One of 12 crystals that contain antimony is to be found whose formation energy is -0.303 eV/atom, to within 0.070 eV/atom. PBE+U calculations in VASP 6.6.1 treat one candidate at a time.

For all candidates, the mean atomic mass is already available:

```
candidate     structure  mean atomic mass (u)
VSbO3                Cc                 44.14
Lu3V2Sb3O14          C2                 55.28
Gd10NiSb5          I422                140.00
Mn2PbSb3O8         Ama2                 57.88
LuV2SbO8          I-4m2                 43.88
Eu3Co3Sb4         I-43d                111.97
Ni3Ag5Sb2O10        P-1                 55.95
Mn2Co2Sb2O9       P-3c1                 41.02
CsNi4SbO7            Cc                 46.26
Co2RhSbO6            R3                 43.85
Fe3Cu2SbO8         R-3m                 38.88
Gd4Rh7Sb6         Im-3m                122.35
```

The choice uses a trend from earlier results for crystals that contain antimony: where the mean atomic mass is higher, the formation energy is mostly higher.

1. The first candidate is Fe3Cu2SbO8. Its formation energy comes out as -1.463 eV/atom.
2. The value falls short of the target, so the choice moves to a higher mean atomic mass. Eu3Co3Sb4 (111.97 u) gives -0.344 eV/atom.

This crystal meets the target -0.303 eV/atom, and the search ends.